The thickness of a film with (11-20) faces at which the mean nearest-neighbour distance of MgBe2As2 (P-3m1) reaches 2.323 Å, within 0.002 Å, is sought. It is determined by calculations with PET-OMAD-S in UPET. Runs are limited to the following settings: 3.8, 7.5, 11.3 and 15.1 Å.

A first calculation is made at 3.8 Å, with the result 2.299 Å. At the outermost setting used in the first run, the value came out too low, which leaves only the settings on one side. Of these, 7.5 Å is taken next and gives 2.322 Å. Agreement with the target within the tolerance is reached, and the search is closed, two runs having been made.